**Finding the thickness of a film with (11-20) faces at which Al2O3 (R3m) reaches a target ionisation energy**

We seek the thickness of a film with (11-20) faces at which the ionisation energy of Al2O3 (R3m) reaches 7.696 eV within 0.010 eV, using calculations with HSE06@PBE in GPAW. The structures had been relaxed with r2SCAN before these calculations. Calculations are available only at 4.5, 6, 7.5 and 9.1 Å.

A first run at 9.1 Å gives 7.994 eV. The first run used an extreme setting and gave a value above the target, so only settings on one side remain. The next is 6 Å, which gives 7.979 eV. The last step went the right way but not far enough, so the next run is at 4.5 Å, further on. It gives 7.694 eV. This is within tolerance of the target, and the search ends.